**Matching a wanted ionisation energy within single layers that contain bromine: a computational search**

Using SIESTA with LDA, we calculate the ionisation energy of 12 single layers that contain bromine, one at a time, until one reaches 5.226 eV within 0.090 eV.

Earlier calculations give the band gap of each candidate, listed below.

```json
[
  {"candidate": "CuBr", "band gap (eV)": 2.03},
  {"candidate": "SnBrN", "band gap (eV)": 1.44},
  {"candidate": "CrBrO", "band gap (eV)": 0.31},
  {"candidate": "MgBr2", "band gap (eV)": 5.13},
  {"candidate": "SnBr2", "band gap (eV)": 2.15},
  {"candidate": "MoTe4Br", "band gap (eV)": 0.86},
  {"candidate": "MnBr2", "band gap (eV)": 0.93},
  {"candidate": "ZnSnBr6", "band gap (eV)": 1.81},
  {"candidate": "PbBrF", "band gap (eV)": 2.85},
  {"candidate": "LiBrO4", "band gap (eV)": 3.07},
  {"candidate": "ZrBrN", "band gap (eV)": 1.70},
  {"candidate": "ZnGeBr6", "band gap (eV)": 1.27}
]
```

Earlier results for single layers that contain bromine show that those with a larger band gap mostly have a higher ionisation energy, which guides our choice among them. The first candidate is SnBrN, with an ionisation energy of 6.376 eV. The result is above the target. Next is CrBrO, with a smaller band gap of 0.31 eV, giving 4.947 eV. By a linear estimate the target lies at a band gap of about 0.53 eV. MoTe4Br (0.86 eV) is the nearest candidate left and gives 5.264 eV. That matches the target of 5.226 eV, so this is the crystal sought.